### Adjusting thickness of a film with (001) faces to reach a chosen density of states near the Fermi level in WSi2 (I4/mmm)

This workflow looks for the thickness of a film with (001) faces that brings the density of states near the Fermi level of WSi2 (I4/mmm) to 0.367 states/eV per atom, allowing a deviation of 0.030 states/eV per atom, and answers the question with AM05 calculations in SIESTA. The geometries entering the workflow had already been relaxed using PBEsol, not the method of the property calculations. The available settings are 3.9, 7.8, 11.7 and 15.6 Å, and runs at any other setting are not possible.

Starting at 11.7 Å, the workflow obtains 0.487 states/eV per atom. This is too high, and a single run does not show which way the setting should move, so a second run follows at 15.6 Å. It gives 0.346 states/eV per atom. This meets the target within the allowed tolerance, and the search ends with two runs in total.